Calculations with SevenNet-l3i5 in SevenNet are used to find the strain along [001] under uniaxial stress at which the mean nearest-neighbour distance of LaYAl2O6 (I-42m) equals 2.0119 Å to within 0.0006 Å. The search is confined to -1, -0.5, 0, +0.5 and +1 %, since runs are possible at these settings only.

The initial calculation is made at 0 % and returns 2.0152 Å. Status: the value is too high. It is known that stretching a crystal usually moves its atoms apart. Setting -0.5 % lies on the side this indicates, and its result is 2.0117 Å. This agrees with the target within tolerance, which ends the search. Interpolation gives approximately -0.471 % for an exact value of 2.0119 Å.